**Setting the minimum optical phonon frequency of GeTe (R3m) by varying the biaxial strain in the (11-20) plane**

The task is to find the biaxial strain in the (11-20) plane at which GeTe (R3m) has a minimum optical phonon frequency of 62.36 cm⁻¹, to within 0.80 cm⁻¹. Each run uses PBEsol in GPAW. Runs can only be done at -1.5, -1, -0.5 and 0 %. Nothing in between is available.

Starting at 0 %, the calculation returns 77.84 cm⁻¹.

With the first run at an extreme setting giving too high a value, there was only one way to go, and −0.5 % was run next, giving 73.12 cm⁻¹.

The linear estimate from the last two runs puts the target near −1.64 %. We run at −1.5 %, the closest setting, and obtain 62.21 cm⁻¹.

This meets the tolerance, which ends the search after three runs.